### On the choice of biaxial strain in the (100) plane that gives Cu3Ag3Sn2 (Pm) a desired volume per atom

For Cu3Ag3Sn2 (Pm), the aim is to find the biaxial strain in the (100) plane at which the volume per atom comes to 17.14 Å³ within 0.02 Å³. Calculations with MACE-MPA-0, carried out in MACE 0.3.16, settle the matter. The calculations, however, can be carried out only at the settings -2, -1, 0, +1 and +2 %, and the answer must therefore be sought among these values.

The search opens with a run at 0 %, which gives 16.94 Å³. It is known that stretching a crystal usually gives it more volume. With the current value too low, this fixes the side on which the search must continue, and the run with +2 % returned 17.15 Å³. The value is within the tolerance, so the search stops at this point.